The goal is a crystal with an estimated Vickers hardness of 10.24 GPa, within 0.30 GPa. The candidates are 14 crystals of space group P3m1. We compute them one after another with PET-MAD-S 1.6 in UPET. Earlier calculations give the bulk modulus of each candidate, as listed below.

| candidate | bulk modulus (GPa) |
|---|---|
| AlInP2 | 72 |
| Al2Ga2SbAs3 | 63 |
| Ga6Sb3AsP2 | 60 |
| GaIn2N3 | 150 |
| GaB2SbAs2 | 96 |
| In3As2P | 59 |
| AlGa7Sb4As4 | 56 |
| Al3B3Sb5P | 72 |
| AlGa2As2P | 69 |
| Ga3SbAsP | 62 |
| Ga2BSb3 | 61 |
| GaIn5Sb6 | 44 |
| Ga3InSb2As2 | 52 |
| AlGaIn4N6 | 154 |

The choice of candidates follows a trend in earlier results for crystals of space group P3m1. There, a higher bulk modulus mostly comes with a higher estimated Vickers hardness.

The first candidate is GaIn5Sb6. Its estimated Vickers hardness comes out as 3.15 GPa.

The result is too low. We therefore pick a crystal with a higher bulk modulus: GaIn2N3, at 150 GPa. It gives 9.79 GPa.

The result undershoots. A higher bulk modulus should help, so we take AlGaIn4N6 (154 GPa). It returns 10.19 GPa.

This crystal is therefore the one sought, and the search ends.